This search looks among 8 crystals that contain zirconium for one whose band gap is 0.421 eV within 0.070 eV, calculating candidates one by one with vdW-DF-cx in Quantum ESPRESSO. Before these calculations, the structures had been relaxed with PBE+D3(BJ).

For each candidate, the mean atomic mass is already available, as shown in the following table.

```
candidate,mean atomic mass (u)
ZrPtSe4 (P-3m1),100
ZrMo2O8 (P-3m1),37
ZrHfSn2Se2S6 (P3m1),71
ZrSnSe3S (P3m1),80
ZrSnSeS3 (P3m1),64
ZrNCl (R-3m),47
ZrTaSe4 (P-3m1),98
ZrNbSe4 (P-3m1),83
```

Since earlier results for crystals that contain zirconium show a higher mean atomic mass mostly accompanying a smaller band gap, the search among them relied on this tendency. We begin with ZrSnSe3S, which gives 0.332 eV. This is too low, so a crystal with a lower mean atomic mass comes next: ZrHfSn2Se2S6, whose mean atomic mass is 71 u. It gives 0.390 eV. This crystal therefore meets the target of 0.421 eV, which completes the search after two runs.